The question here is which of 15 crystals of three elements has a band gap of 1.670 eV, within 0.200 eV. I calculated the band gap for one candidate at a time with B3LYP in VASP 6.6.1. I took the structures from an earlier relaxation with PBEsol.

The following table gives the known mean atomic mass for every candidate.

| candidate | structure | mean atomic mass (u) |
|---|---|---|
| NaYS2 | R-3m | 44.00 |
| AlGaO3 | R3m | 28.94 |
| Zn2SeS | R3m | 60.45 |
| Mg2SiO4 | I-42d | 20.10 |
| In2SbAs | P-4m2 | 106.58 |
| InBN2 | P-4m2 | 38.41 |
| LiYS2 | R-3m | 39.99 |
| HfSnO4 | Pmmm | 60.20 |
| Ca3BiN | Pm-3m | 68.64 |
| HfTeF2 | P4/mmm | 86.02 |
| RbTcO4 | I4_1/a | 41.08 |
| SrTiO3 | cubic perovskite | 36.70 |
| ZnHg2Te3 | P3m1 | 141.56 |
| Si7Ge8Sn | P-4m2 | 56.02 |
| CaV2O6 | C2/m | 26.44 |

Earlier results show a tendency among crystals of three elements: a higher mean atomic mass mostly goes with a smaller band gap. This served as a guide for the choice.

A first calculation for HfSnO4 gave 4.076 eV. As the result was above the target, the next candidate needed a higher mean atomic mass. In2SbAs, with 106.58 u, gave 0.445 eV. I estimated the required mean atomic mass at about 90.93 u with a straight line through the last two points. HfTeF2, at 86.02 u, was the closest match left and gave 0.882 eV. To bring the value up, I chose Ca3BiN, whose mean atomic mass is lower at 68.64 u. Its result was 1.595 eV. With this result inside the tolerance, this crystal is the one sought, found after four runs.